This search covers 11 crystals that contain gold. The target is a Young's modulus of 68.07 GPa, with a tolerance of 4.00 GPa, and I calculate the candidates singly with PET-OMAD-S in UPET.

Earlier calculations already provide the volume per atom of each candidate. I list these values here.

| candidate | volume per atom (Å³) |
|---|---|
| InAu2Bi3 (P4/mmm) | 24.7 |
| AgAu6 (C2/m) | 16.9 |
| KAuTe (P6_3/mmc) | 30.8 |
| Hf4CuAu (C2/m) | 19.1 |
| NaAu2 (cubic Laves) | 19.7 |
| BaAuSb (P6_3/mmc) | 30.1 |
| Cs2InAuCl6 (P4/mmm) | 28.4 |
| Cu2AuSn (Ama2) | 15.7 |
| Au3Pt (Cu3Au type) | 16.4 |
| Li4Au2GePb (R3m) | 16.2 |
| AuPt (WC type) | 16.0 |

To choose the next candidate, I relied on earlier results for crystals that contain gold: in these, a larger volume per atom mostly comes with a lower Young's modulus. The first candidate is InAu2Bi3, with a Young's modulus of 23.67 GPa. The value is too low. So the next pick is AgAu6, whose volume per atom is smaller, at 16.9 Å³. It gives 67.48 GPa. With this result, I have found the crystal I was looking for, after two runs.